**Searching crystals of space group Pmm2 that contain nitrogen for a wanted density**

Goal: a density of 4.581 g/cm³, within 0.300 g/cm³, among 14 crystals of space group Pmm2 that contain nitrogen. The density comes from MACE-MPA-0 calculations in MACE 0.3.16, one candidate at a time.

The mean atomic mass of each candidate is already known and is listed below.

| candidate | mean atomic mass (u) |
|---|---|
| TiNbN2 | 42.2 |
| HfTa3W2N6 | 97.8 |
| HfNb2VN4 | 58.9 |
| Al4As2PN | 37.8 |
| Nb2CN | 53.0 |
| ZrTiCr2N4 | 37.4 |
| Hf2SN | 100.8 |
| Sc3GaN4 | 32.6 |
| Ga4AsPN2 | 51.6 |
| TaNbCN | 75.0 |
| V2W2CN3 | 65.4 |
| HfTa3Cr2N6 | 75.8 |
| GaIn3N4 | 58.8 |
| HfTi2NbN4 | 52.9 |

The choice is guided by earlier results for crystals of space group Pmm2 that contain nitrogen. In these, crystals with a higher mean atomic mass mostly also have a higher density. HfTa3W2N6 is calculated first and gives 14.832 g/cm³. The result is above the target. I turn to a crystal with a lower mean atomic mass, Sc3GaN4 (32.6 u), which gives 4.192 g/cm³. A linear estimate from the last two results gives a mean atomic mass of about 35.0 u. The closest remaining candidate is ZrTiCr2N4 (37.4 u). Its result is 6.417 g/cm³. Summary after three runs: the search found no crystal. With 4.581 g/cm³ as the target, the search rule and the results in hand place the wanted mean atomic mass between 32.6 u and 37.4 u, and no remaining candidate has a value there. The closest result was 4.192 g/cm³, for Sc3GaN4.